Using revPBE in SIESTA 5.4.2, I calculated the minimum direct gap for one candidate at a time, to find which of 11 crystals of three elements reaches 2.811 eV within 0.100 eV. Before these calculations, the structures were relaxed with PBEsol. Below is the mean atomic mass of every candidate, which did not need to be calculated:

```json
[
  {"candidate": "Sn4Se3S5", "structure": "Cm", "mean atomic mass (u)": 72.7},
  {"candidate": "Zn4CdS5", "structure": "R3m", "mean atomic mass (u)": 53.4},
  {"candidate": "Hf3SiO8", "structure": "Cmmm", "mean atomic mass (u)": 57.6},
  {"candidate": "Si3Ge3N8", "structure": "R3", "mean atomic mass (u)": 29.6},
  {"candidate": "Si5GeN8", "structure": "I-4", "mean atomic mass (u)": 23.2},
  {"candidate": "BaTiO3", "structure": "R3m", "mean atomic mass (u)": 46.6},
  {"candidate": "Pt4Se3S5", "structure": "Cm", "mean atomic mass (u)": 98.1},
  {"candidate": "AlBiO3", "structure": "I4/mcm", "mean atomic mass (u)": 56.8},
  {"candidate": "GaAlN2", "structure": "P3m1", "mean atomic mass (u)": 31.2},
  {"candidate": "AlGa2N3", "structure": "Cm", "mean atomic mass (u)": 34.7},
  {"candidate": "GaInP2", "structure": "R3m", "mean atomic mass (u)": 61.6}
]
```

Among crystals of three elements, a higher mean atomic mass has mostly gone together with a smaller minimum direct gap in earlier results, and this guided the search.

For GaAlN2, the first candidate, the result was 3.070 eV. To bring the value down, the next crystal needed a higher mean atomic mass. I took BaTiO3, with 46.6 u, and the result was 2.601 eV. From a linear estimate through the last two results, a mean atomic mass of about 39.7 u would be needed. The nearest candidate left was AlGa2N3, at 34.7 u, giving 2.742 eV. This crystal is therefore the one sought, found after three runs.